I wanted one of 9 crystals of space group R-3m with a longitudinal speed of sound of 3.815 km/s, within 0.200 km/s. The candidates were calculated one by one with PET-OMAD-S in UPET 0.3.1.

The mean atomic mass is already known for every candidate:

| candidate | mean atomic mass (u) |
|---|---|
| Zn3In2 | 85 |
| Ga4C3 | 45 |
| NaInO2 | 42 |
| Mg7Te6Se | 72 |
| Ti2Ta2VC5 | 57 |
| Pb2NCl | 116 |
| RbLuS2 | 81 |
| ZnB12C2 | 15 |
| LiYSe2 | 63 |

Looking at earlier results for crystals of space group R-3m, those with a higher mean atomic mass tend to have a lower longitudinal speed of sound. I used that to pick candidates.

1. First up: LiYSe2, with a longitudinal speed of sound of 4.083 km/s.
2. That's above the target. Next is Mg7Te6Se, whose mean atomic mass is higher at 72 u, and it gives 4.340 km/s.
3. Mg7Te6Se went in the opposite direction to what the mean atomic mass suggested, so the mean atomic mass is only a rough guide. Since the result is above the target, I picked a crystal with a higher mean atomic mass, RbLuS2 with 81 u, and got 3.697 km/s.

It's within the tolerance, so this is the one. Total: three runs.